### Finding a set band gap among crystals of three elements

Target: a band gap of 3.053 eV, within 0.100 eV. Candidates: 12 crystals of three elements. Each is calculated in turn with r2SCANh in the unnamed code. The crystal structures come from an earlier relaxation with PBEsol.

For every candidate, the mean atomic mass is already known. It is listed below.

| candidate | structure | mean atomic mass (u) |
|---|---|---|
| MgCd3O4 | P3m1 | 53.2 |
| MgCdTe2 | R3m | 98.0 |
| LuVO4 | I4_1/amd | 48.3 |
| WTeO6 | R-3 | 50.9 |
| GaInO3 | C2/m | 46.5 |
| MgZnO2 | R-3m | 30.4 |
| LuGaO3 | R3 | 58.5 |
| CdMoF6 | R-3 | 40.3 |
| GaInO3 | R3c | 46.5 |
| ScGaO3 | R3c | 32.5 |
| In5Sb2P3 | I-4m2 | 91.1 |
| In4Te3S3 | P1 | 93.8 |

For crystals of three elements, earlier results indicate that the band gap is mostly smaller where the mean atomic mass is higher. The search uses this to decide which candidate to try. The search starts with GaInO3 (R3c). The result is 3.247 eV. The result is above the target. WTeO6 has a higher mean atomic mass (50.9 u) and is tried next. It gives 3.079 eV. This crystal meets the target. Done.